**Finding the biaxial strain in the (001) plane that gives TlSbO2 (P4mm) a chosen density**

We asked at which biaxial strain in the (001) plane the density of TlSbO2 (P4mm) reaches 7.90 g/cm³, to within 0.01 g/cm³, and answered this with PBE+D3(BJ) calculations in CP2K 2026.2. Runs could be performed only at -2.25, -1.5, -0.75 and 0 %.

Starting at -0.75 %, we obtain 7.85 g/cm³. At this point the value is too low. It is known that stretching a crystal usually lowers its density. Following this, we chose -1.5 %, which gives 7.90 g/cm³. That result lies within the tolerance, so the search stops after two runs.